The search covers 14 crystals that contain rubidium. For each candidate, VASP 6.6.1 calculates the elastic constant C12 with PBE. The target is 42.7 GPa, with a tolerance of 1.0 GPa. Each candidate has a volume per atom from earlier calculations. These values are collected in the following table.

| candidate | volume per atom (Å³) |
|---|---|
| Rb2TeBr6 (Fm-3m) | 37.930 |
| Rb3BrCl2 (P-6m2) | 39.363 |
| RbMgF3 (cubic perovskite) | 14.013 |
| Rb2NaYF6 (Fm-3m) | 18.198 |
| CsRbSiF6 (F-43m) | 19.356 |
| CsRbF2 (R-3m) | 26.070 |
| CsRb3I2Br2 (I4/mmm) | 50.567 |
| CsRbAu2 (P4/mmm) | 39.327 |
| RbScZnN2 (P-4m2) | 19.469 |
| RbKIBr (P4/mmm) | 45.266 |
| RbSnBr3 (cubic perovskite) | 40.362 |
| CsRbBr2 (R-3m) | 46.816 |
| RbHgCl3 (cubic perovskite) | 30.843 |
| CsRbCl2 (P4/mmm) | 34.596 |

The choice of candidates is guided by earlier results for crystals that contain rubidium. In these, the elastic constant C12 is mostly lower when the volume per atom is larger. Candidate one is Rb2NaYF6. It yields 19.1 GPa. This result is too low. The next candidate therefore has a smaller volume per atom. It is RbMgF3, with a volume per atom of 14.013 Å³. Its result is 42.3 GPa. This is the crystal the search was looking for. It was found after two runs.